Target: a volume per atom of 13.864 Å³ for YRh3C (Pm-3m), within 0.010 Å³. Variable: strain along [111] under uniaxial stress. Method: LDA in SIESTA. Runs can be made only at -1.5, 0, +1.5 and +3 %. Settings in between cannot be run.

At 0 %, the first run gives 13.805 Å³. Because stretching a crystal usually gives it more volume and the current value is too low, the next setting to try is +1.5 %. This yields 13.871 Å³. The result is close enough to the target 13.864 Å³. No further run is needed. Exactly 13.864 Å³ lies at roughly +1.34 %, by interpolation between the runs.